The task is to find a crystal with a band gap of 0.856 eV, within 0.100 eV. There are 12 crystals that contain selenium to choose from. We calculate them one by one with HSE06 in VASP. The atomic positions and cells had been relaxed with PBEsol before these runs. We start from the mean atomic mass, which is known for all candidates:

| candidate | structure | mean atomic mass (u) |
|---|---|---|
| Al2CuAgSe4 | I-4 | 67.66 |
| GaAg2BTe3Se | P1 | 94.76 |
| Cd4TeSe3 | P-43m | 101.77 |
| Cs4TiSe4 | P-43m | 99.49 |
| BiSbSe3 | C2 | 113.53 |
| Pb5Te4Se | R-3m | 162.54 |
| Mg2SeS | R3m | 39.91 |
| ZnHg3Se4 | P-43m | 122.88 |
| WSe3 | P6/mmm | 105.19 |
| Cd3Hg3Te3Se2S | Cm | 125.98 |
| MgZn3Se2S2 | Cmm2 | 55.31 |
| CdHgTeSe | P3m1 | 129.89 |

For crystals that contain selenium, earlier results link mean atomic mass and band gap. Where the mean atomic mass is higher, the band gap is mostly smaller. This helps us pick candidates. We start with ZnHg3Se4. The result is 0.480 eV. The result is too low. A crystal with a lower mean atomic mass should help. We choose BiSbSe3, at 113.53 u, and get 0.859 eV. This crystal meets the target of 0.856 eV. The search ends after two runs.